Here the target is a minimum direct gap of 0.54 eV for CdPb3S4 (Pmmm), within 0.01 eV, and the quantity we vary is the biaxial strain in the (001) plane. Calculations are done with rSCAN in VASP. Before the calculations, all structures were relaxed with a different method, r2SCAN. Keep in mind that calculations are available only at -1, 0, +1 and +2 %, so the answer has to be one of these settings.

We start at +2 % and obtain 0.57 eV. Result of the first run, at an extreme setting: too high. Settings on one side are therefore excluded, and 0 % is run next. It gives 0.51 eV. Drawing a straight line through the last two results, we expect the target at about +1.0 %. The nearest setting we can use is +1 %, and it gives 0.54 eV. This is within the tolerance, so the search stops here.